# Finding a crystal with the right substitution energy among nitrogen-doped crystals that contain sulfur

Which of these 11 nitrogen-doped crystals that contain sulfur has a substitution energy of 1.843 eV, give or take 0.070 eV? We go through them one by one, computing the substitution energy with PBE+D3(BJ) in VASP 6.6.1.

Each candidate's distance to the site's neighbours is already known from earlier calculations, and the table below lists them:

| candidate | crystal structure | defect | mean distance to neighbours (Å) |
|---|---|---|---|
| NbTeS | P-6m2 | N-doped, cell of 24 atoms | 2.04 |
| TaWSe2S2 | P3m1 | N-doped, cell of 24 atoms | 2.02 |
| TiMoSe2S2 | P-6m2 | N-doped, cell of 24 atoms | 1.96 |
| Al2SeS | P-6m2 | N-doped, cell of 32 atoms | 1.88 |
| MoTeS | P-3m1 | N-doped, −0.8% biaxial strain in the (0001) plane, cell of 24 atoms | 1.99 |
| TaS2 | P6_3/mmc | N-doped, cell of 24 atoms | 2.03 |
| SnS2 | P6_3mc | N-doped, cell of 24 atoms | 2.22 |
| HgS | P3_221 | N-doped, cell of 24 atoms | 2.11 |
| WMoS4 | P-6m2 | N-doped, cell of 24 atoms | 2.01 |
| BiSbTe2S | R3m | N-doped, cell of 35 atoms | 2.78 |
| TiS2 | CdI2 type | N-doped, +1.5% biaxial strain in the (0001) plane, cell of 27 atoms | 1.93 |

Earlier results for nitrogen-doped crystals that contain sulfur show that a larger distance to the site's neighbours mostly goes with a higher substitution energy, and we use that to pick the next candidate.

Our first pick is N-doped HgS. It comes out at 3.658 eV. The result is too high, so a crystal with a smaller distance to the site's neighbours comes next: N-doped TiS2, with a distance to the site's neighbours of 1.93 Å. It gives 1.231 eV. Following a straight line through the last two results lands at a distance to the site's neighbours near 1.98 Å. N-doped MoTeS, at 1.99 Å, is the nearest remaining match, and it gives 1.789 eV. So this is the crystal we were looking for.